We look among 14 point defects in crystals that contain scandium for one whose substitution energy is 2.20 eV, to within 0.20 eV. Each candidate is calculated separately with PBEsol in VASP.

Known changes in volume per atom of the candidates, from earlier calculations:

| candidate | crystal structure | defect | change in volume (%) |
|---|---|---|---|
| MgSc6CdC2 | Fm-3m | Ga-doped, cell of 40 atoms | -1.215 |
| ScZnAlO4 | R3m | Cu-doped, cell of 28 atoms | -0.163 |
| ScTa2AlO8 | Imm2 | W-doped, cell of 36 atoms | -0.375 |
| MgSc2Ga2 | P4/mbm | Pb-doped, cell of 30 atoms | 0.276 |
| ScAl2 | cubic Laves | Ge-doped, cell of 24 atoms | -0.488 |
| Sc3AlN4 | Pmmm | O-doped, +0.75% biaxial strain in the (100) plane, cell of 32 atoms | -0.338 |
| Sc2Sb2Te5Se | Cm | Si-doped, cell of 30 atoms | 6.159 |
| ScAg | CsCl type | Mg-doped, cell of 32 atoms | 0.796 |
| ScTe | NiAs type | In-doped, cell of 36 atoms | 1.982 |
| YScIn2N4 | R3m | Zr-doped, cell of 32 atoms | -1.172 |
| ScRh3B | Pm-3m | Al-doped, cell of 35 atoms | 3.434 |
| Sc5InN6 | P2/m | Al-doped, cell of 24 atoms | -1.874 |
| Sc6NiTe2 | P-62m | Se-doped, cell of 27 atoms | -1.539 |
| Sc2Si2O7 | Fd-3m | Cd-doped, cell of 44 atoms | 1.277 |

Among point defects in crystals that contain scandium, a larger change in volume per atom has mostly gone with a higher substitution energy in earlier results, so the search uses that.

1. First candidate: Si-doped Sc2Sb2Te5Se. Its substitution energy comes out at 3.32 eV.
2. Too high. So next a crystal with a smaller change in volume per atom: Al-doped ScRh3B, whose change in volume per atom is 3.434 %. It gives 3.23 eV.
3. Since that is too high, we pick a crystal with a smaller change in volume per atom, namely In-doped ScTe at 1.982 %. It gives 2.34 eV.

That settles it. This crystal is the one looked for.